This search looks for the biaxial strain in the (0001) plane that brings the minimum direct gap of GaInO3 (R-3) to 3.92 eV within 0.02 eV. All runs use GLLB-SC in GPAW. The crystal structures had been relaxed with PBEsol before these calculations. The available settings were limited to -2.4, -1.2, 0, +1.2 and +2.4 %.

At 0 %, the first run yields 3.84 eV. This is too low, and one run does not show which way to go, so a second run is made at +1.2 %. It gives 3.71 eV. Drawing a straight line through the last two results puts the target at about -0.7 %. Of the available settings, -1.2 % is nearest, and it gives 3.93 eV. This is within the tolerance, and the search ends after three runs.